This search examines 8 films that contain zirconium for a work function of 2.4 eV, with a tolerance of 0.1 eV. Each candidate is calculated individually with PBEsol, using SIESTA. The candidates and their mean nearest-neighbour distance, as known from earlier calculations, are given in the table below.

```json
[
  {"candidate": "ZrHfNi2(010)", "crystal structure": "–", "film": "10 Å, Hf at the surface", "mean nearest-neighbour distance (Å)": 2.59},
  {"candidate": "ZrTiNi2Si4(001)", "crystal structure": "–", "film": "10 Å, Zr at the surface", "mean nearest-neighbour distance (Å)": 2.35},
  {"candidate": "ZrNi(010)", "crystal structure": "–", "film": "10 Å, Zr at the surface", "mean nearest-neighbour distance (Å)": 2.60},
  {"candidate": "ZrTiNi2(010)", "crystal structure": "–", "film": "10 Å, Ti at the surface", "mean nearest-neighbour distance (Å)": 2.49},
  {"candidate": "Zr2Pd(100)", "crystal structure": "I4/mmm", "film": "8.3 Å", "mean nearest-neighbour distance (Å)": 2.80},
  {"candidate": "ZrTiSi2(100)", "crystal structure": "Pmn2_1", "film": "3.7 Å", "mean nearest-neighbour distance (Å)": 2.52},
  {"candidate": "ZrN(001)", "crystal structure": "rock salt", "film": "6.8 Å", "mean nearest-neighbour distance (Å)": 2.22},
  {"candidate": "ZrHfRu2(110)", "crystal structure": "–", "film": "9 Å, Zr at the surface", "mean nearest-neighbour distance (Å)": 2.72}
]
```

The choice of candidates is guided by earlier results for films that contain zirconium, in which a larger mean nearest-neighbour distance mostly accompanies a larger work function.

The first candidate is ZrTiNi2(010), with a calculated work function of 3.4 eV. Since the result is too high, the search moves to a smaller mean nearest-neighbour distance. The candidate ZrN(001), whose mean nearest-neighbour distance is 2.22 Å, gives 2.0 eV. The last two results, joined by a straight line, point to a mean nearest-neighbour distance of about 2.30 Å. Calculation for the nearest remaining candidate, ZrTiNi2Si4(001) with 2.35 Å, returns 2.7 eV. On the basis of the results so far and the rule that guided the search, the wanted crystal should have a mean nearest-neighbour distance between 2.22 Å and 2.35 Å. None of the remaining untried candidates lies in that range, so the search ends here without a match. The closest result was that of ZrTiNi2Si4(001), with 2.7 eV.